Which of these 8 crystals of space group I-4 has a band gap of 0.508 eV, within 0.070 eV? To find out, we calculate the band gap candidate by candidate, with PBE in GPAW. We take the crystal structures as relaxed earlier with PBEsol.

Each candidate comes with a known mean atomic mass, listed here.

```
candidate	mean atomic mass (u)
AlGa4Bi5	135.08
ZnCu2SiSe4	67.06
TlCuSn2P4	78.66
ZnCu2SiS4	43.60
GaCu2BS4	41.98
VBO4	20.96
LiLaW2S8	64.17
HfSi4C5	35.09
```

To choose among the candidates, we use a trend seen in earlier results for crystals of space group I-4: those with a higher mean atomic mass mostly show a smaller band gap.

The calculation for GaCu2BS4 comes first and gives 1.872 eV. The result is above the target. We therefore choose a candidate with a higher mean atomic mass, namely TlCuSn2P4 at 78.66 u, and obtain 0.000 eV. A linear estimate gives a mean atomic mass of about 68.71 u. Among the remaining candidates, ZnCu2SiSe4 comes closest at 67.06 u. It gives 0.687 eV. So the search ends without a match. Taking the results so far together with the rule that guided the search, the crystal we want should have a mean atomic mass between 67.06 u and 78.66 u, yet none of the candidates we have not tried falls in that range. The closest we came was ZnCu2SiSe4, at 0.687 eV.